I am looking for the biaxial strain in the (0001) plane at which the density of GaIn3Se3S (P3m1) comes to 5.089 g/cm³ (within 0.020 g/cm³), using PBE+D3(BJ) in GPAW. For this question I am limited to the settings -1.5, 0, +1.5 and +3 %, and I cannot place runs between them.

I started at 0 %, which gives 5.204 g/cm³.

The value so far was too high. Since stretching a crystal usually lowers its density, I moved to +1.5 %, on the side this points to, and obtained 5.099 g/cm³. Since this is within the tolerance, no further runs were needed.